The question: which of 13 crystals of four elements has a band gap of 1.03 eV, within 0.06 eV? The band gap is calculated with PBEsol+D3(BJ) in GPAW 26.7.0, one candidate at a time. Before these calculations, all structures had been relaxed with PBEsol.

For each candidate, the mean atomic mass is already known:

| candidate | structure | mean atomic mass (u) |
|---|---|---|
| Al3InAs3P | Pm | 56.4 |
| AlGaAsP | R3m | 50.7 |
| MgAg2SiTe4 | Ama2 | 97.3 |
| GaInSbAs | P3m1 | 95.3 |
| BaCaAsI | Pmm2 | 94.8 |
| Ga6SbAsP4 | Cm | 61.6 |
| Al3GaB2P6 | P31m | 29.8 |
| Ga2In2SbAs3 | Cm | 89.5 |
| AlGa2In2P5 | Cm | 55.1 |
| AlGaIn2Sb4 | P3m1 | 101.7 |
| Zn3CdHgTe5 | Cm | 114.7 |
| Zn2AlGa3O8 | R-3m | 35.4 |
| SbAsTe2S | R3m | 96.8 |

Earlier results for crystals of four elements show a trend. Those with a higher mean atomic mass mostly have a smaller band gap. We use this to guide the choice. The search begins with Ga2In2SbAs3, which gives 0.00 eV. Below the target, so we move to a lower mean atomic mass. AlGa2In2P5 (55.1 u) yields 1.41 eV. Drawing a straight line through the last two results gives about 64.4 u for the mean atomic mass. Of those left, Ga6SbAsP4 (61.6 u) is nearest: 0.80 eV. Linear estimate from the last two results: mean atomic mass about 59.1 u. Closest remaining candidate Al3InAs3P (56.4 u) gives 1.04 eV. Al3InAs3P meets the target, with 1.04 eV. The search took four runs.